Among 11 point defects in crystals that contain cadmium, the task is to identify a crystal whose defect formation energy equals 2.1 eV within 0.2 eV. Each candidate in turn is calculated with SevenNet-0+D3(BJ) in SevenNet.

Earlier calculations give the maximum shift of a host atom for each candidate, as shown in the following table.

| candidate | crystal structure | defect | max. shift of a host atom (Å) |
|---|---|---|---|
| ZnCdTe2 | P-4m2 | Cd vacancy, cell of 31 atoms | 0.398 |
| Zn3CdO4 | P3m1 | Zn vacancy (site 1 of 3), cell of 31 atoms | 0.222 |
| CdF2 | fluorite | Cd vacancy, cell of 23 atoms | 0.193 |
| MgCd4Te2Se3 | Cm | Te vacancy (next to 4 Cd), cell of 29 atoms | 0.944 |
| MgCd3O4 | P-43m | H interstitial, cell of 33 atoms | 0.420 |
| Al2CdS4 | I-4 | Cd vacancy, cell of 34 atoms | 0.234 |
| Al2CdSnO6 | P-3m1 | Li interstitial, cell of 31 atoms | 2.194 |
| CdO | zinc blende | O vacancy, cell of 31 atoms | 0.228 |
| In2CdO4 | spinel | O vacancy, cell of 27 atoms | 0.127 |
| Zn4CdS5 | R3m | S vacancy (site 1 of 5), cell of 29 atoms | 0.522 |
| Cd4TeSe3 | P-43m | Se vacancy, cell of 31 atoms | 0.634 |

Earlier results for point defects in crystals that contain cadmium indicate that a larger maximum shift of a host atom mostly goes together with a lower defect formation energy. The choice of candidates was based on this.

For the S vacancy in Zn4CdS5, the first candidate, the defect formation energy is 2.4 eV. This is too high, so a crystal with a larger maximum shift of a host atom is tried next: the Se vacancy in Cd4TeSe3, whose maximum shift of a host atom is 0.634 Å. It gives 2.5 eV. The result for the Se vacancy in Cd4TeSe3 moved away from the target, contrary to the rule of thumb, which shows that the maximum shift of a host atom is not the only factor. The search nevertheless continues. Since the result lies above the target, the next candidate should have a larger maximum shift of a host atom. This is the Te vacancy in MgCd4Te2Se3, with 0.944 Å, and its calculation gives 2.2 eV. The result agrees with the target of 2.1 eV within the tolerance, and the search among the crystals ends here.